Aim: find among 13 crystals of two elements one whose elastic constant C11 is 46 GPa, within 6 GPa. Candidates are run one by one with SevenNet-0+D3(BJ) in SevenNet 0.13.0. Earlier calculations give the following values of volume per atom for the candidates.

```
candidate    structure  volume per atom (Å³)
InSe          P6_3/mmc                  29.8
GaN           wurtzite                  11.5
CdSe          wurtzite                  28.8
MgO        zinc blende                  12.0
Sb2Te3            R-3m                  31.3
CdO        zinc blende                  16.7
CdS           wurtzite                  25.3
HgTe       zinc blende                  35.3
Sb2S3             R-3m                  23.6
InSe               R3m                  29.8
ZnO           wurtzite                  12.2
CdI2              R-3m                  35.6
Cu2S             Pn-3m                  19.2
```

Earlier results for crystals of two elements show that those with a larger volume per atom mostly have a lower elastic constant C11, which guides the choice here.

First up is GaN, which gives 317 GPa. That is too high, so a crystal with a larger volume per atom is next: CdI2, whose volume per atom is 35.6 Å³. It gives 37 GPa. A straight line through the last two results puts the target at a volume per atom of about 34.8 Å³. Of those left, HgTe (35.3 Å³) is nearest, and it gives 44 GPa. That matches the target of 46 GPa. Search closed after three runs.